### Solution: choosing the biaxial strain in the (11-20) plane that gives SiC (wurtzite) its wanted strain normal to the plane

For SiC (wurtzite), find the biaxial strain in the (11-20) plane at which the strain normal to the plane comes to 0.6 % within 0.1 %. Each run is a calculation with PBE+D4 in VASP 6.6.1. Only the following settings are available: -1.6, -0.8, +0.8 and +1.6 %.

At -0.8 %, the first run gives 0.3 %.

Next step: -1.6 %, chosen because the value is too low and a crystal that is stretched in a plane usually gets thinner across it. This run gives 0.6 %. The search therefore ends here, after two runs, with a result close enough to 0.6 %.